Calculations with PBE+D3(BJ) in VASP 6.6.1, one candidate at a time, are used to find which of 16 crystals that contain tungsten has an effective hole mass of 0.630 mₑ, allowing 0.020 mₑ. Previous calculations supply the starting point here, namely the minimum direct gap of each candidate:

```
candidate	minimum direct gap (eV)
WMo3Se4S4 (Pm)	1.16
WMoO4 (Cm)	1.37
W4TeS7 (P3m1)	1.03
WMo3Se8 (Imm2)	1.15
WSe3 (P4/ncc)	0.40
WMoTe2S2 (P3m1)	1.35
WMoTeSe3 (Pmc2_1)	1.01
WMo2S6 (P3m1)	1.56
W2Se3S (C2/m)	1.28
WS2 (R3m)	1.93
WMoS4 (Pmma)	1.43
W4TeSe7 (P3m1)	1.19
WMoTeSe3 (C2/m)	1.01
W3MoS8 (Pmm2)	1.43
W2MoSe2S4 (P3m1)	1.40
WMoSe4 (Pmmn)	1.06
```

Earlier results for crystals that contain tungsten offer a useful guide: among them, a larger minimum direct gap mostly goes with a smaller effective hole mass. That pattern shapes the choice of which candidate to try. To start with, WMoTeSe3 (C2/m) is calculated and gives 1.134 mₑ. That is too high, so the next candidate should have a larger minimum direct gap: WS2, with 1.93 eV. It gives 0.623 mₑ. The result sits close enough to the target to settle the matter, and the search ends with this crystal after two runs.